We want to find, among 13 crystals of three elements, one whose longitudinal speed of sound is 4.3 km/s to within 0.2 km/s. Each candidate is calculated in turn with SevenNet-l3i5 in SevenNet 0.13.0. The following table gives the mean nearest-neighbour distance of the candidates, as found in earlier calculations.

```
candidate	mean nearest-neighbour distance (Å)
InW6Sn (Pm-3)	2.6276
CrW3O12 (P4/mmm)	1.9090
TaSbO5 (Amm2)	1.9434
In5CuSe8 (F-43m)	2.6355
Fe2SiGe3 (I4mm)	2.4040
Zr4NbN5 (R-3m)	2.2848
TiInP2 (P4/mmm)	2.6193
Li2Sn2O5 (Ccc2)	1.9545
CaZn3O4 (P-43m)	2.0476
FeNi2Pt (Pmm2)	2.5321
SiCO4 (Cc)	1.4210
CuBiO2 (P4mm)	2.1234
Cs2AuF4 (I4/mmm)	2.4598
```

Earlier results for crystals of three elements show that those with a larger mean nearest-neighbour distance mostly have a lower longitudinal speed of sound. This guides the choice of the next candidate.

The search opens with Fe2SiGe3, whose longitudinal speed of sound is 5.2 km/s. Since the result is too high, we move to TiInP2, whose mean nearest-neighbour distance of 2.6193 Å is larger. Its result is 5.4 km/s. With TiInP2 the result moved away from the target, so the mean nearest-neighbour distance does not account for everything. Being above the target, this points to a larger mean nearest-neighbour distance, so we try In5CuSe8 at 2.6355 Å. It yields 3.5 km/s. The result is too low. Following the rule of thumb, we pick InW6Sn, which has a smaller mean nearest-neighbour distance of 2.6276 Å, and obtain 4.2 km/s. The result agrees with 4.3 km/s within the tolerance, so this is the crystal that was sought.